We look for a crystal with a density of 8.1 g/cm³, within 0.2 g/cm³, among 12 crystals of space group R-3m. Candidates are calculated one at a time with PBEsol, using SIESTA.

The following table gives the mean atomic mass of every candidate. These values are known beforehand.

| candidate | mean atomic mass (u) |
|---|---|
| MgSiN2 | 20 |
| RbYS2 | 60 |
| Zr3Hf2C5 | 69 |
| Al2Ni5Pt | 68 |
| HfSnSe4 | 102 |
| NaAlO2 | 20 |
| AlGaAg2O4 | 47 |
| Li4PbP2 | 42 |
| GaCuS2 | 49 |
| SiC | 20 |
| Ba2PCl | 85 |
| HgSnSe2 | 119 |

Among crystals of space group R-3m, a higher mean atomic mass has mostly gone together with a higher density in earlier results, and the search uses this to choose the next candidate.

1. The search begins with Li4PbP2. Its density is 3.7 g/cm³.
2. Since the value is too low, the next choice is Ba2PCl, with a higher mean atomic mass of 85 u. The result is 4.1 g/cm³.
3. That is too low. A candidate with a higher mean atomic mass is needed, so HgSnSe2 (119 u) comes next and gives 8.1 g/cm³.

With this result, the search for a crystal near 8.1 g/cm³ is complete.